We want the strain along [001] under uniaxial stress at which Zr2TiNbSi4 (Pmmm) has a volume per atom of 16.79 Å³, to within 0.01 Å³. The runs use PBE in CP2K. The available settings are -1, -0.5, 0, +0.5 and +1 %. There are no runs at any other setting.

Starting point: 0 %, which gives 16.73 Å³.

We know that stretching a crystal usually gives it more volume. With the current value too low, that points to +0.5 %, and the run there gives 16.79 Å³.

This lies within the tolerance of the target, and the search is done.